Selecting from crystals of space group P-4m2 by band gap

Using VASP with revTPSS, we calculate the band gap of 10 crystals of space group P-4m2, one at a time, until one reaches 1.9 eV within 0.1 eV. Earlier calculations provide the following mean nearest-neighbour distances for the candidates.

```
candidate   mean nearest-neighbour distance (Å)
Ga2AsP                                     2.40
In2AsP                                     2.59
ScNbO4                                     2.02
HfSnO4                                     2.05
Zn3Ni3Au2                                  2.60
AlInP2                                     2.43
Ti2Pt2SiGe                                 2.54
B2SbAs                                     2.14
GeSn2Pb4C                                  2.67
Al2AsP                                     2.40
```

Earlier results for crystals of space group P-4m2 show that those with a larger mean nearest-neighbour distance mostly have a smaller band gap, which guides our choice among them.

1. The first candidate is GeSn2Pb4C, with a band gap of 0.0 eV.
2. The value is too low, and HfSnO4, having a smaller mean nearest-neighbour distance of 2.05 Å, is therefore examined. It gives 1.9 eV.

That matches the target of 1.9 eV, so this is the crystal sought.